Searching among crystals of space group R-3 for a given band gap

Task: among 10 crystals of space group R-3, find one with a band gap of 2.8 eV ± 0.1 eV. Each candidate is calculated separately with PW91 in SIESTA. Geometries come from an earlier relaxation with PBEsol.

The mean atomic mass of each candidate is already known:

```
candidate   mean atomic mass (u)
CaTi4P6O24                 22.90
Ba3Ag2                    125.55
BaNi2P2O8                  34.20
Li2TaNbO6                  38.37
BaV2Ni2O8                  37.28
BaZrB2O6                   34.62
AlAgGe2O6                  37.61
BaNi2N2O8                  31.59
W3SnO8                     66.52
TlAgGe2O6                  55.35
```

The mean atomic mass serves as a guide here, since earlier results for crystals of space group R-3 show that a higher mean atomic mass mostly comes with a smaller band gap.

AlAgGe2O6 comes first and gives 1.9 eV. Below the target. Next is CaTi4P6O24, whose mean atomic mass is lower at 22.90 u, with a result of 2.9 eV. That is the crystal sought. Search complete after two runs.